The question here is at which thickness of a film with (10-10) faces the mean nearest-neighbour distance of AlN (wurtzite) reaches 1.848 Å, within 0.003 Å, and calculations with SevenNet-0+D3(BJ) in SevenNet 0.13.0 are used to answer it. At our disposal are runs at the settings 5.4, 8.1, 10.8 and 13.5 Å and at no others, and it is within this set that the answer has to be found.

A first calculation at 8.1 Å yields 1.819 Å.

As the result is too low and one run is not enough to tell the direction, we try 10.8 Å next, which gives 1.837 Å.

Moving on in the same direction, as the last step did not go far enough, we reach 13.5 Å, where the calculation gives 1.848 Å.

This lies within the tolerance, and the search ends here.